The question is at which share of Br replaced by I the lattice parameter c of MgBr2 (CdI2 type) reaches 6.8042 Å, within 0.0100 Å. We answer it with PBE+D3(BJ) calculations in ABINIT 10.8.3. The set of possible runs is limited to 0, 37.5, 62.5, 87.5 and 100 %.

Our first setting is 100 %, and it gives 6.8297 Å.
So the opening run was at the edge of the range, and it gave too high a value. There is no room to go further out, which means every remaining candidate is on one side. We take 62.5 % next and get 6.7250 Å.
Using a straight line through the two latest runs, we'd expect the target at about 91 %. We run the nearest setting, 87.5 %, and get 6.8023 Å.
This is close enough to the target of 6.8042 Å, and we can stop.